The aim is to find the pressure at which the electron mean free path at 300 K of MoSi2 (I4/mmm) comes to 43.97 nm, within 0.30 nm, using r2SCAN calculations in the unnamed code. Calculations can be carried out only at the following settings: 0, 3, 6, 9 and 12 GPa.

The search starts at 12 GPa, which gives 47.80 nm. With the first run at the end of the available range and its result too high, all remaining candidates lie on one side. 9 GPa is tried next and gives 46.63 nm. Using a straight line through the last two runs, the estimate is about 2.2 GPa. The nearest setting, 3 GPa, yields 43.99 nm. This is within the tolerance of the target, and the search ends.